We look for the biaxial strain in the (100) plane that gives RuWO5 (Amm2) a mean nearest-neighbour distance of 1.871 Å, within 0.001 Å, using PBEsol calculations in the unnamed code. The available runs cover -1.5, -0.75, 0, +0.75 and +1.5 % and nothing in between.

At +1.5 %, the first calculation yields 1.889 Å. So far the result is too high, and stretching a crystal usually moves its atoms apart. That points the search toward 0 %, where the value becomes 1.877 Å.

A linear estimate from the last two results points to about -0.75 %. We run the nearest available setting, -0.75 %, and get 1.871 Å. This lies close enough to the target to end the search.